We seek, among 13 crystals that contain nitrogen, a crystal whose maximum zone-centre phonon frequency without LO shift equals 674 cm⁻¹ to within 6 cm⁻¹. Each candidate is computed in turn with PET-OMat-S in UPET. As a starting point, the table below gives the mean nearest-neighbour distance of each candidate from earlier calculations.

```
candidate   structure  mean nearest-neighbour distance (Å)
Zr3WN4          Pm-3m                               2.2647
Ga3In4AsN6        R3m                               2.1007
Y2ScGaN4        P-42m                               2.1131
YScInN3            Cm                               2.3013
ZnCuIN            R3m                               2.3051
Nb4AlN5          C2/m                               2.1017
Mg3AsN           Pnma                               2.2642
TaNb3N4         P-6m2                               2.2216
ZrW3N4           P3m1                               1.9908
TiNbN2           P2/m                               2.1407
TaNb5N6            R3                               1.9969
Ga5P4N           Imm2                               2.2259
WMo2N3       P6_3/mmc                               2.1780
```

The choice of candidates relies on a trend from earlier results for crystals that contain nitrogen: a larger mean nearest-neighbour distance mostly goes with a lower maximum zone-centre phonon frequency without LO shift. The first candidate, Ga3In4AsN6, gives a maximum zone-centre phonon frequency without LO shift of 649 cm⁻¹. Since the value is too low, TaNb5N6 is tried next, having a smaller mean nearest-neighbour distance of 1.9969 Å. It yields 651 cm⁻¹. A smaller mean nearest-neighbour distance is needed, and ZrW3N4 (1.9908 Å) is calculated next, returning 673 cm⁻¹. After three runs, ZrW3N4 is found to give 673 cm⁻¹, which meets the target.